Runs in SIESTA 5.4.2 with WC are used to find the strain along [1-100] under uniaxial stress at which the minimum direct gap of ZnSnO3 (R3c) comes to 1.212 eV, to within 0.007 eV. Before these calculations, each structure was relaxed using HSE06. Runs are possible only at 0, +1.2, +2.4 and +3.6 %.

A first run is made at 0 %. It gives 1.358 eV. Since the first run sat at the edge of the available settings and its value was too high, the remaining settings all lie on one side. Of these, +2.4 % is tried next and gives 1.265 eV. A straight line through the two latest points meets the target at roughly +3.8 %. Next is +3.6 %, the nearest available, giving 1.214 eV. The result is within the tolerance. The search is complete after three runs.

For reference, the runs above in the order they were made.

```
strain (%)	minimum direct gap (eV)
0	1.358
2.4	1.265
3.6	1.214
```